Strain along [0001] under uniaxial stress and the uniaxial stress of NaNbO3 (R3c)

At which strain along [0001] under uniaxial stress does the uniaxial stress of NaNbO3 (R3c) reach 1.1 GPa, within 0.2 GPa? Calculations with vdW-DF2 in SIESTA answer this. Only the settings -1.5, -0.75, +0.75 and +1.5 % are available for runs.

The search begins at +1.5 %, with a result of 2.0 GPa.

The value so far is too high. It is known that more stretching needs more tensile stress. The next run therefore used -0.75 % and gave -1.0 GPa.

By a linear estimate from the last two runs, the target lies near +0.83 %. The closest setting is +0.75 %. Its result is 1.0 GPa.

The value falls within the tolerance. The search took three runs in all.